The task is to find which of 15 crystals of space group C2/m has a Debye temperature of 480.4 K, within 30.0 K. The Debye temperature is calculated for one candidate at a time, with PET-OMat-S in UPET 0.3.1. The table below shows the mean nearest-neighbour distance for each candidate. These values come from earlier calculations.

\begin{tabular}{lr}
\hline
candidate & mean nearest-neighbour distance (Å) \\
\hline
Na3In2CoO6 & 2.136 \\
Mn3CrCo4Ge4 & 2.423 \\
Ti5C2N3 & 2.125 \\
W3MoSi6Ge2 & 2.625 \\
VCrB2 & 1.978 \\
HfTiMo2Si4 & 2.536 \\
ScAlGa6N8 & 2.084 \\
Zr5Hf2N7 & 2.264 \\
Fe5CoNi4 & 2.495 \\
YInN2 & 2.371 \\
Nb4AlN5 & 2.102 \\
GeSn4PbTe6 & 3.128 \\
Fe2NiPt & 2.559 \\
Li3Al2NiO6 & 1.946 \\
Al3In5P8 & 2.570 \\
\hline
\end{tabular}

The candidates are crystals of space group C2/m. For such crystals of space group C2/m, earlier results link a larger mean nearest-neighbour distance with a lower Debye temperature in most cases. The choice relies on this link. HfTiMo2Si4 is calculated first. Its Debye temperature is 414.8 K. That is too low. The next candidate has a smaller mean nearest-neighbour distance. It is Mn3CrCo4Ge4, with a mean nearest-neighbour distance of 2.423 Å. It gives 389.6 K. The value for Mn3CrCo4Ge4 lies further off than before. Other things besides the mean nearest-neighbour distance matter. The search proceeds. Since the value falls short, we look for a smaller mean nearest-neighbour distance. YInN2 has 2.371 Å, and its result is 494.0 K. It matches the target of 480.4 K. The search stops after three runs.